Picking one of the crystals of space group I4mm by its transverse speed of sound

Question: which of these 14 crystals of space group I4mm reaches a transverse speed of sound of 3.021 km/s, within 0.060 km/s? We answer it with SevenNet-0 in SevenNet, one candidate per run. Earlier calculations give the mean nearest-neighbour distance of each candidate. The table lists them.

| candidate | mean nearest-neighbour distance (Å) |
|---|---|
| Co2Ni2RuSi10 | 2.341 |
| SrTi2PbO6 | 2.028 |
| BaLaAlO4 | 2.145 |
| BaAl2AuGe | 2.759 |
| Th4Se3SO4 | 2.639 |
| WSiGe | 2.659 |
| La4SnPb3O4 | 2.648 |
| BaCo2AsP | 2.459 |
| YScInN3 | 2.296 |
| BaFe2AsP | 2.455 |
| Ti4V4Mn4Fe3Co | 2.487 |
| TiTaMo | 2.771 |
| Ti4V4Mn4FeCo3 | 2.452 |
| Sr3ZrOsO7 | 2.173 |

This rule holds for crystals of space group I4mm in earlier results: if the mean nearest-neighbour distance is larger, the transverse speed of sound is mostly lower. It guides the search. For BaCo2AsP, the first candidate, the transverse speed of sound is 2.096 km/s. The result is too low. Next comes a crystal with a smaller mean nearest-neighbour distance. We take BaLaAlO4 (2.145 Å) and get 3.045 km/s. This matches the target of 3.021 km/s. The search ends here.